Searching single layers for a target electron affinity

The search covers 16 single layers. The goal is an electron affinity of 2.296 eV, within 0.100 eV. One by one, candidates get an HSE06 calculation in Quantum ESPRESSO 7.5. The atom positions and cell shapes come from an earlier relaxation with PBEsol. Earlier calculations give the band gap of each candidate. The table lists them.

```
candidate  band gap (eV)
BP                  1.34
CrBr3               3.08
NiBr2               2.71
CaMg2Br6            5.89
Cs2S                1.92
CaMg2I6             4.61
CuBr                3.21
MgI2                4.88
ScFeCl6             3.12
BePS3               3.10
BePO3               4.81
ZrHf2S6             1.76
NbRhS4              0.90
TiCrCl6             2.02
AgCl                3.27
NaAlI4              2.61
```

Earlier results give a useful hint, at least for single layers. The band gaps and electron affinities mostly move in opposite directions. So a candidate with a larger band gap likely has a smaller electron affinity. We start with NaAlI4. The result is 3.810 eV. Too high. CaMg2I6 has a larger band gap, namely 4.61 eV, so it comes next. It gives 2.394 eV. This is the crystal the search was looking for.